At what share of S replaced by O does the lattice parameter a of Li2S (antifluorite) come to 4.771 Å, within 0.060 Å? Calculations with PBEsol in VASP 6.6.1 answer this. The available settings are limited to 0, 25, 75 and 100 %.

At 75 %, the first calculation yields 4.888 Å.

Too high so far. To see which way the value moves, we make a second run at 25 %, which gives 5.407 Å.

The last step went the wrong way, so we try 100 %, on the other side. It gives 4.586 Å.

Neither 75 % nor 100 %, which are neighbours among the settings, gives a result within the tolerance, although the target of 4.771 Å lies between their results. The closest is 75 %, with 4.888 Å. A straight line between the two points reaches the target at about 85 %.